Target: a transverse speed of sound of 3.2 km/s, within 0.1 km/s. Candidates: 11 crystals that contain copper. Each is calculated with EAM in LAMMPS, one at a time. Known values of the mean atomic mass for all candidates:

\begin{tabular}{lrr}
\hline
candidate & structure & mean atomic mass (u) \\
\hline
TiCuW & P4/nmm & 98.4 \\
Al3Cu & Cu3Au type & 36.1 \\
CoNi2Cu & Pmm2 & 60.0 \\
Fe7Cu & Fm-3m & 56.8 \\
Cu6AuPt & Fm-3m & 96.7 \\
Cu4Ag5 & I4/mmm & 88.2 \\
Co2CuPt & Pmmm & 94.1 \\
FeCoNiCu & Pmn2\_1 & 59.3 \\
AlCu3 & Cu3Au type & 54.4 \\
CoCuPt & P3m1 & 105.9 \\
Co2Cu2Ag & R3m & 70.6 \\
\hline
\end{tabular}

Earlier results for crystals that contain copper show that those with a higher mean atomic mass mostly have a lower transverse speed of sound. This guides the choice. A first calculation on CoNi2Cu gives 2.9 km/s. The value is below the target, so we pick a lower mean atomic mass. AlCu3 has 54.4 u and gives 2.7 km/s. For AlCu3, the value moved the wrong way. The mean atomic mass is therefore not the only factor. The search goes on. To bring the value up, a crystal with a lower mean atomic mass is chosen. This is Al3Cu (36.1 u), which gives 3.2 km/s. This is the crystal sought. The search ends after three runs.